Our goal is a band gap of 3.88 eV, within 0.20 eV, among 13 crystals of three elements. We compute the band gap of one candidate after another with PW91 in ABINIT. r2SCAN supplies the relaxed structures on which these calculations rest.

For each candidate, the table gives the known mean atomic mass.

| candidate | mean atomic mass (u) |
|---|---|
| W2MoC3 (P-6m2) | 83.3 |
| Tl3BiSe3 (R3m) | 151.3 |
| NaAgCl2 (P-3m1) | 50.4 |
| Ge2SnO6 (C2) | 40.0 |
| Nb2WMo2 (Fmm2) | 112.3 |
| BaCaF4 (P4/mmm) | 42.2 |
| Y3InN4 (C2/m) | 54.7 |
| TiSiO4 (F-43m) | 23.3 |
| K2PtBr6 (Fm-3m) | 83.6 |
| Ge2SnS6 (C2) | 50.7 |
| Tl3AsSe3 (R3m) | 132.1 |
| NaAgCl2 (P3m1) | 50.4 |
| NaNbO3 (Amm2) | 32.8 |

For crystals of three elements, earlier results link a higher mean atomic mass to a smaller band gap in most cases. We let this steer the search. The first candidate is K2PtBr6. It gives 1.07 eV. The result falls short, so we pick TiSiO4, whose mean atomic mass is lower at 23.3 u. We obtain 4.14 eV. We fit a straight line to the last two results and read off a mean atomic mass of about 28.4 u. Next is NaNbO3, whose mean atomic mass of 32.8 u is closest. It gives 2.17 eV. After three runs, we stop the search. The rule and the results point to a mean atomic mass between 23.3 u and 32.8 u, and no candidate we have not yet tried lies in that window. TiSiO4 comes closest, with 4.14 eV.